## Crystals of three elements screened for a given effective hole mass

We searched 11 crystals of three elements for one with an effective hole mass of 0.8 mₑ, within 0.1 mₑ, calculating the effective hole mass of each candidate in turn with WC in FLEUR MaX-R8.1. The crystal structures had been relaxed beforehand with PBE.

The band gap of each candidate was already known from earlier calculations and is listed below.

```
candidate  structure  band gap (eV)
LaScO3         P-3m1           2.96
GaBP2            R3m           0.39
GaBiO3      P6_3/mmc           1.36
Si2PbC3         Imm2           0.74
Tl3Br2Cl       P-6m2           2.01
ZnSiN2          P3m1           0.63
Al2SbP           R3m           0.31
Zn2SeS         P-4m2           1.33
YInN2       I4_1/amd           1.09
Tl5ICl4       P4/mmm           2.11
LiYTe2           R3m           1.50
```

We used a trend seen in earlier results for crystals of three elements: a larger band gap mostly went with a larger effective hole mass.

The first candidate was Tl3Br2Cl, whose effective hole mass came out at 0.4 mₑ. Because the last result was too low, Tl5ICl4, with a larger band gap of 2.11 eV, was calculated next and gave 0.8 mₑ. This was the crystal we had been looking for, and the search ended there.